**Screening crystals of space group P-3m1 by density of states near the Fermi level**

This search asks which of 8 crystals of space group P-3m1 has a density of states near the Fermi level of 1.275 states/eV per atom, within 0.030 states/eV per atom. We calculate the density of states near the Fermi level with r2SCAN in the unnamed plane-wave code, one candidate at a time.

The following table lists the mean nearest-neighbour distance for each candidate, taken from earlier calculations.

```json
[
  {"candidate": "PdRu", "mean nearest-neighbour distance (Å)": 2.638},
  {"candidate": "Zr3CN2", "mean nearest-neighbour distance (Å)": 2.296},
  {"candidate": "Ti3MoGe2", "mean nearest-neighbour distance (Å)": 2.616},
  {"candidate": "Sc2TiN3", "mean nearest-neighbour distance (Å)": 2.181},
  {"candidate": "RuMo", "mean nearest-neighbour distance (Å)": 2.678},
  {"candidate": "Hf3CN2", "mean nearest-neighbour distance (Å)": 2.262},
  {"candidate": "Ti3CN2", "mean nearest-neighbour distance (Å)": 2.120},
  {"candidate": "Ti3Cu2Mo", "mean nearest-neighbour distance (Å)": 2.664}
]
```

Among crystals of space group P-3m1, a larger mean nearest-neighbour distance mostly goes with a higher density of states near the Fermi level, according to earlier results. The search uses this to pick candidates. For Ti3CN2, the first candidate, the calculation yields 0.374 states/eV per atom. Too low, so we choose PdRu, whose mean nearest-neighbour distance is larger at 2.638 Å. Its result is 1.282 states/eV per atom. This crystal reaches the target of 1.275 states/eV per atom within the tolerance, and the search stops.